**Setting the strain normal to the plane of SiC (P6_3mc) by means of biaxial strain in the (11-20) plane**

The strain normal to the plane of SiC (P6_3mc) depends on the biaxial strain in the (11-20) plane. The aim is a value of -0.63 %, within 0.10 %. The runs use EDIP in LAMMPS 22 Jul 2025. Calculations are available only at -2.4, -1.2, +1.2 and +2.4 %.

The search starts at -2.4 %. The result is 1.43 %. A result that is too high calls for a change of setting. The change is chosen because a crystal that is stretched in a plane usually gets thinner across it. -1.2 % is taken next. It yields 0.68 %. The straight line through the last two points gives +0.9 %. The nearest possible setting is +1.2 %. There the value is -0.66 %. This value is close enough to the target. The search is complete.